Which of 9 films with (010) faces has an electron affinity of 3.43 eV, within 0.04 eV? We calculate the electron affinity for one candidate at a time, with r2SCAN in the unnamed code. The structures used here come from an earlier relaxation with PBE, a different method.

The table below lists the band gap of every candidate, taken from earlier calculations.

| candidate | crystal structure | film | band gap (eV) |
|---|---|---|---|
| Ga2InAs3(010) | Imm2 | 18.7 Å | 0.779 |
| Al3InSb2P2(010) | Cm | 10.6 Å | 1.103 |
| Cd5Te4Se(010) | R3m | 9.3 Å | 1.728 |
| K6Au6Ge3Se8S4(010) | – | 10 Å, S at the surface | 1.830 |
| Na3ScCl6(010) | P2_1/c | 10.8 Å | 3.769 |
| MgCd3O4(010) | Cm | 7.1 Å | 1.452 |
| AlGaIn3As3N2(010) | Cm | 7.8 Å | 1.008 |
| YTaPb2O6(010) | Amm2 | 9.3 Å | 2.864 |
| Mg3Zn4Co2O9(010) | – | 15 Å, Co at the surface | 0.743 |

Among films with (010) faces, a larger band gap mostly goes with a smaller electron affinity, according to earlier results. This helps us choose. Candidate one is K6Au6Ge3Se8S4(010), and its electron affinity is 3.51 eV. To come down, we choose YTaPb2O6(010), whose band gap is larger, at 2.864 eV. Its result is 3.44 eV. So this is the crystal we wanted, found after two runs.